## Matching a target minimum direct gap within a set of films with (110) faces that contain oxygen

Out of 14 films with (110) faces that contain oxygen, which one has a minimum direct gap of 2.113 eV, to within 0.100 eV? I calculated the candidates one by one with PBEsol in Quantum ESPRESSO 7.5. Here is the mean nearest-neighbour distance for each candidate, taken from earlier calculations:

| candidate | crystal structure | film | mean nearest-neighbour distance (Å) |
|---|---|---|---|
| ZnBeO2(110) | I-42d | 4.5 Å | 1.641 |
| Zn3SO2(110) | Cmc2_1 | 5.1 Å | 1.966 |
| Cu4SO(110) | P-43m | 6.4 Å | 1.923 |
| V2Zn2O7(110) | C2/m | 10.1 Å | 1.767 |
| BaO(110) | rock salt | 5.9 Å | 2.652 |
| In2Si2O7(110) | C2/m | 5.2 Å | 1.722 |
| Si3SeO5(110) | – | 11 Å, Se at the surface | 1.672 |
| LaTaN2O(110) | Fmmm | 11.2 Å | 2.061 |
| KTi2AlO6(110) | Amm2 | 4.3 Å | 1.835 |
| NaAgO(110) | half-Heusler | 5.9 Å | 2.141 |
| NbCoO4(110) | C2/m | 10.8 Å | 1.844 |
| Zn2CdO3(110) | I4/mmm | 4.5 Å | 2.114 |
| SiGeO4(110) | C222_1 | 14.9 Å | 1.646 |
| LiInO2(110) | I4_1/amd | 6.1 Å | 1.939 |

In films with (110) faces that contain oxygen, the mean nearest-neighbour distance and minimum direct gap have tended to move in opposite directions in earlier results: a larger mean nearest-neighbour distance mostly means a smaller minimum direct gap. That guides the search.

The first candidate is ZnBeO2(110), with a minimum direct gap of 2.923 eV. Too high, so the next choice is KTi2AlO6(110), whose mean nearest-neighbour distance is larger at 1.835 Å. The result is 3.296 eV. Against the trend, KTi2AlO6(110) ends up further from the target. That means the mean nearest-neighbour distance does not account for everything. Since the result is too high, I moved to a crystal with a larger mean nearest-neighbour distance, namely Zn2CdO3(110) (2.114 Å), which gives 1.345 eV. From a straight line through the two most recent results, the target should sit at a mean nearest-neighbour distance of about 2.004 Å. The best match left is Zn3SO2(110) at 1.966 Å, giving 2.090 eV. With this result the crystal counts as a match for 2.113 eV, and no further candidates need to be checked.